This section shows how the pressure needed for a volume per atom of 16.361 Å³ in VSe (Cmcm) can be found by calculation. We accept a deviation of 0.060 Å³ and use PBEsol in VASP 6.6.1. It should be kept in mind that runs are possible at 0, 2, 4 and 8 GPa and at no other settings.

To begin with, we try 4 GPa, and the result is 16.035 Å³. The value so far is too low. We know that pressure lowers the volume per atom, so the next setting to try is 0 GPa. It gives 16.727 Å³.

A straight line through the last two results reaches the target at about 2.1 GPa. The nearest available setting is 2 GPa, which gives 16.365 Å³. Since this value is close enough to the target of 16.361 Å³, the search is complete. It took three runs.